The aim of this experiment is to find the biaxial strain in the (010) plane at which Cu8SbAs3 (Amm2) has a density of 8.22 g/cm³, with a tolerance of 0.01 g/cm³. The runs use PET-OMAD-S in UPET. Calculations are available only at the following settings: -1, -0.5, 0, +0.5 and +1 %.

The first run, at 0 %, gives 8.29 g/cm³. So far the result is too high. It is known that stretching a crystal usually lowers its density. The search therefore continues with +1 %, and the calculation returns 8.22 g/cm³. The deviation from the target is now within the tolerance. The search therefore ends after two runs.